**Crystals that contain tin screened for a given maximum atomic spin moment**

Calculations with PBE+U in VASP were run one candidate at a time to find which of 13 crystals that contain tin had a maximum atomic spin moment of 2.01 μB, within 0.30 μB.

We started from the volume per atom of the candidates, which earlier calculations had already provided, as given below.

```json
[
  {"candidate": "La3Cr5SnO14", "structure": "P321", "volume per atom (Å³)": 13.8},
  {"candidate": "Eu3Co6Sn5", "structure": "Immm", "volume per atom (Å³)": 20.2},
  {"candidate": "Sr6Mn3SnO14", "structure": "Amm2", "volume per atom (Å³)": 13.2},
  {"candidate": "EuCu9Sn4", "structure": "I4/mcm", "volume per atom (Å³)": 17.0},
  {"candidate": "KCoSn3O8", "structure": "Cm", "volume per atom (Å³)": 13.2},
  {"candidate": "LiVSnO4", "structure": "Imma", "volume per atom (Å³)": 12.0},
  {"candidate": "GdNi9Sn4", "structure": "I4/mcm", "volume per atom (Å³)": 15.2},
  {"candidate": "EuNi2Sn3Pb", "structure": "Pnma", "volume per atom (Å³)": 22.1},
  {"candidate": "V2SnPbO7", "structure": "Ima2", "volume per atom (Å³)": 12.5},
  {"candidate": "FeSnP2O8", "structure": "P2_1/m", "volume per atom (Å³)": 12.8},
  {"candidate": "CoAgSnO4", "structure": "Imma", "volume per atom (Å³)": 12.2},
  {"candidate": "CsMnSnF7", "structure": "Cmcm", "volume per atom (Å³)": 16.2},
  {"candidate": "Li4Mn5Sn3O16", "structure": "Cm", "volume per atom (Å³)": 11.4}
]
```

For crystals that contain tin, earlier results had shown that the volume per atom and the maximum atomic spin moment mostly rose together, with a larger volume per atom giving a larger maximum atomic spin moment. We relied on this when choosing.

We started with FeSnP2O8, which gave 3.76 μB.

That was too high, so a crystal with a smaller volume per atom came next: LiVSnO4, whose volume per atom was 12.0 Å³. It gave 1.89 μB.

This time the target was met: LiVSnO4 gave 1.89 μB, after two runs in total.